Calculations with r2SCAN+D3(BJ) in the unnamed code search 9 crystals that contain tantalum for a mean nearest-neighbour distance of 2.42 Å, within 0.02 Å, one candidate at a time. The following table gives the known mean atomic mass of all candidates.

| candidate | structure | mean atomic mass (u) |
|---|---|---|
| TaPtTe4 | P2/m | 147.74 |
| TaTe2 | P6_3/mmc | 145.38 |
| Hf4TiTa3Si8 | Pmm2 | 95.58 |
| Ta2CuRu | Cmmm | 131.63 |
| Ta2CuRu | P4mm | 131.63 |
| TaBr3O | C2/m | 87.33 |
| TiTaSe4 | P-6m2 | 90.78 |
| TaNb | Cmmm | 136.93 |
| Ca2ScTaO6 | P4/mmm | 40.21 |

For crystals that contain tantalum, earlier results link a higher mean atomic mass to a larger mean nearest-neighbour distance in most cases, and the search relies on this link.

The search starts with Ca2ScTaO6, whose mean nearest-neighbour distance comes out at 2.10 Å. The result falls short of the target. We turn to a crystal with a higher mean atomic mass, Hf4TiTa3Si8 with 95.58 u, and obtain 2.61 Å. The linear estimate from the two latest results points to a mean atomic mass near 74.95 u. The closest remaining candidate is TaBr3O, at 87.33 u, which yields 2.34 Å. A linear estimate calls for a mean atomic mass of about 89.77 u. The nearest candidate still untried is TiTaSe4, at 90.78 u, and its result is 2.58 Å. No untried candidate has a mean atomic mass between 87.33 u and 90.78 u, the range in which the results so far and the guiding rule place the wanted crystal. The search therefore ends here, after four runs. It comes closest to the target of 2.42 Å with TaBr3O, at 2.34 Å.